# Which of the films with (010) faces that contain phosphorus has the wanted minimum direct gap

Which of 11 films with (010) faces that contain phosphorus has a minimum direct gap of 1.224 eV, within 0.030 eV? We answer this by calculating the minimum direct gap with PBE in VASP, one candidate after the other. The following table gives the mean nearest-neighbour distance for each candidate, as obtained in earlier calculations.

```
candidate        crystal structure                    film  mean nearest-neighbour distance (Å)
AlGa2As2P(010)                Imm2                   8.0 Å                               2.4145
In3AsP2(010)                  Imm2                  12.8 Å                               2.5796
Ga3As2P(010)                  Imm2                  18.0 Å                               2.4165
AlGa4P5(010)                  Imm2                   9.7 Å                               2.3630
AlGaTlP3(010)                 Imm2                   4.0 Å                               2.3567
AlGa3As2P2(010)                 Cm                   9.9 Å                               2.3910
AlGa5P6(010)                    Cm                   5.8 Å                               2.3599
Al4As3P(010)                    Cm                   8.0 Å                               2.4077
AlGa2SbPN(010)                   –  7 Å, Sb at the surface                               2.0810
AlGa3AsP3(010)                  Cm                   3.9 Å                               2.3249
Al2SbP(010)                     Cm                   8.3 Å                               2.4374
```

Among films with (010) faces that contain phosphorus, a larger mean nearest-neighbour distance has mostly gone with a smaller minimum direct gap in earlier results, and the search uses this to choose the next candidate.

The search begins with AlGa2SbPN(010), whose minimum direct gap is 1.492 eV. That is too high, so the next candidate has a larger mean nearest-neighbour distance: AlGaTlP3(010), with 2.3567 Å. It gives 1.369 eV. Too high, so we choose a larger mean nearest-neighbour distance. The next candidate is Al4As3P(010) (2.4077 Å), which gives 1.476 eV. Here the rule of thumb fails: the result for Al4As3P(010) lies further from the target. The mean nearest-neighbour distance is only part of the picture, and the search continues. Since the value is too high, we pick Al2SbP(010), whose mean nearest-neighbour distance is larger at 2.4374 Å. The calculation gives 1.217 eV. Its result is within the tolerance, so the search stops here with this crystal as the answer.